The task is to find the biaxial strain in the (0001) plane at which Sn2SeS3 (P3m1) has a mean nearest-neighbour distance of 2.609 Å, within 0.002 Å. Each trial is a PBE+D3(BJ) calculation in VASP. It should be borne in mind that the computations are limited to -2, -1, 0, +1 and +2 %.

The first run, at 0 %, gives 2.619 Å.
As the current value is too high and stretching a crystal usually moves its atoms apart, the search moves to −2 %. This gives 2.599 Å.
From a linear estimate, about −1.0 % should hit the target. The closest available setting is −1 %, and its result is 2.609 Å.
This lies within the tolerance, so we are finished after three runs.